The question is which of 9 crystals that contain gallium has a formation energy of -0.62 eV/atom, within 0.01 eV/atom. The formation energy is calculated for one candidate at a time with PBEsol in VASP.

The mean nearest-neighbour distance of each candidate is known from earlier calculations and is listed below.

| candidate | mean nearest-neighbour distance (Å) |
|---|---|
| Ga6AsN5 (P3m1) | 1.99 |
| AlGa2InP4 (P3m1) | 2.38 |
| GaBN2 (P3m1) | 1.65 |
| AlGaIn3As5 (Cm) | 2.51 |
| GaInAg2Te4 (I-4) | 2.69 |
| GaN (R3m) | 1.95 |
| GaInTl2Se4 (P2/m) | 2.80 |
| GaSb2AsP2 (I-4m2) | 2.52 |
| Al3Ga2AsP4 (Cm) | 2.37 |

Earlier results show a trend for crystals that contain gallium: those with a larger mean nearest-neighbour distance mostly have a higher formation energy. Candidates are chosen with this in mind.

Beginning with Al3Ga2AsP4, the calculation yields a formation energy of -0.47 eV/atom. This is above the target, so a crystal with a smaller mean nearest-neighbour distance is taken next. The choice is GaN, whose mean nearest-neighbour distance is 1.95 Å, and it gives -0.62 eV/atom. The result matches the target of -0.62 eV/atom within the tolerance, so this crystal is the one sought, found after two runs.